**Which pressure brings the density of Al3NiCu (P3m1) to its target value**

For Al3NiCu (P3m1) we set out to find the pressure at which its density reaches 4.82 g/cm³, within 0.02 g/cm³, by calculation with PET-OMat-S in UPET. The set of settings we were able to run comprises 0, 2.5, 5 and 10 GPa and nothing else.

The search opened with a run at 0 GPa, which gave 4.74 g/cm³.

The value obtained so far was too low, and since pressure raises the density, the search moved to 5 GPa, which gave 4.92 g/cm³.

Following a straight line through the previous two results, we expected to meet the target at about 2.2 GPa. The closest available setting, 2.5 GPa, gave 4.83 g/cm³.

This lies within the tolerance, so the search ended here after three runs.